Among 8 crystals of space group P4/mmm that contain selenium, the task is to identify a crystal whose refractive index equals 2.42 within 0.02. Each candidate in turn is calculated with PBEsol in VASP.

The following table collects the band gap of every candidate, taken from earlier calculations.

\begin{tabular}{lr}
\hline
candidate & band gap (eV) \\
\hline
Na4SeS & 2.16 \\
Ca2SeO & 1.95 \\
Li4SeS & 2.80 \\
SrZrSeO2 & 1.80 \\
Sr2TeSe & 1.71 \\
Mg2SeS & 2.12 \\
CaZrSeO2 & 1.83 \\
CaLi4Se2I2 & 2.32 \\
\hline
\end{tabular}

Earlier results suggest a useful rule for crystals of space group P4/mmm that contain selenium: where the band gap is larger, the refractive index is mostly lower. The search followed this rule in choosing candidates. The search begins with Li4SeS, for which the calculation gives 2.05. This is too low, so a crystal with a smaller band gap is tried next: Na4SeS, whose band gap is 2.16 eV. It gives 1.94. For Na4SeS, the value moved away from the target rather than towards it. The band gap therefore does not determine the outcome on its own, and the search goes on. With the result too low, Sr2TeSe is chosen next for its smaller band gap of 1.71 eV. It gives 2.42. The result agrees with the target of 2.42 within the tolerance, and the search among the crystals ends here.